Among 13 crystals of three elements, the aim is to find one with a phonon-limited resistivity at 300 K of 22.95 μΩ cm, within 0.70 μΩ cm, calculating one candidate at a time with PBEsol in the unnamed plane-wave code. Earlier calculations give the Drude plasma energy of each candidate, as listed below.

```
candidate  structure  Drude plasma energy (eV)
Cu4AuSn        F-43m                     7.136
In4NiPd       P4/mmm                     7.310
Pt2SiGe         P4mm                     4.570
BaAl3Cu         I4mm                     4.909
Al3Co2Ag      P4/mmm                     4.435
TaNbMo          P3m1                     7.598
Sr3MgO         Pm-3m                     2.891
TiAlAg2         P4mm                     4.738
Ta2NbMo3      P4/mmm                     7.928
AgPtW2          Pmm2                     4.496
TaSiGe          I4mm                     5.673
ZrVC2          P-6m2                     3.586
Al3CoCu         P3m1                     4.721
```

Among crystals of three elements, a higher Drude plasma energy has mostly gone with a lower phonon-limited resistivity at 300 K in earlier results, and the choice of candidates follows this. With Cu4AuSn as the first candidate, the result is 11.99 μΩ cm. To bring the value up, the next candidate is TaSiGe, whose Drude plasma energy is lower at 5.673 eV. The result is 10.00 μΩ cm. Contrary to expectation, the value for TaSiGe moves away from the target. Clearly Drude plasma energy is not the only factor, and the search continues. To bring the value up, the next candidate is ZrVC2, whose Drude plasma energy is lower at 3.586 eV. The result is 22.46 μΩ cm. Since the result is close enough to the target of 22.95 μΩ cm, this is the crystal sought, found after three runs.